Target band gap in crystals with the zinc-blende structure: candidate search

Target: a band gap of 0.66 eV, within 0.10 eV, among 8 crystals with the zinc-blende structure. Candidates are calculated one at a time with revPBE in Quantum ESPRESSO. The table below lists the mean nearest-neighbour distance of every candidate, taken from earlier calculations.

```
candidate,mean nearest-neighbour distance (Å)
SiC,1.898
GeC,2.005
MgS,2.484
InAs,2.699
BAs,2.094
SiSn,2.640
BN,1.572
BeS,2.126
```

Earlier results for crystals with the zinc-blende structure show that those with a larger mean nearest-neighbour distance mostly have a smaller band gap. This guides the choice of candidates.

The search begins with MgS, which gives 3.43 eV. Too high. Next is InAs, with the larger mean nearest-neighbour distance of 2.699 Å, giving 0.00 eV. The last two results, joined by a straight line, place the target near a mean nearest-neighbour distance of 2.658 Å. SiSn, with 2.640 Å, is closest of those left. Result: 0.33 eV. The search ended without a match. The results so far and the search rule place the wanted mean nearest-neighbour distance between 2.484 Å and 2.640 Å. No untried candidate falls in that range. The closest result was for SiSn, at 0.33 eV.